The aim of this search is to find the strain along [1-100] under uniaxial stress at which the volume per atom of GdZnPO (R-3m) reaches 17.19 Å³, within 0.01 Å³. Each run is a MACE-MPA-0 calculation in MACE 0.3.16. No run can be made at settings other than -0.5, 0, +0.5 and +1 %.

A first run is made at 0 %. It gives 17.12 Å³.

The next setting follows from the fact that stretching a crystal usually gives it more volume. Since the value so far is too low, the run is made at +1 %, and the result is 17.19 Å³. This value matches 17.19 Å³ within the tolerance, which ends the search.